The aim is to determine the pressure for which Sn2SeS (Pmn2_1) attains a mean nearest-neighbour distance of 2.65 Å, within a tolerance of 0.01 Å. The calculations are carried out in the unnamed code with r2SCAN+rVV10. Calculations are available only at the following settings: 0, 2, 4 and 6 GPa.

The first run, at 0 GPa, gives 2.69 Å.

So far the result is too high. It is known that pressure usually brings the atoms closer together. The search therefore moves to 4 GPa, which yields 2.67 Å.

The last step moved the value in the right direction but not far enough, so the next run is made further on, at 6 GPa. It gives 2.65 Å.

This value meets the target of 2.65 Å within the tolerance, which concludes the search.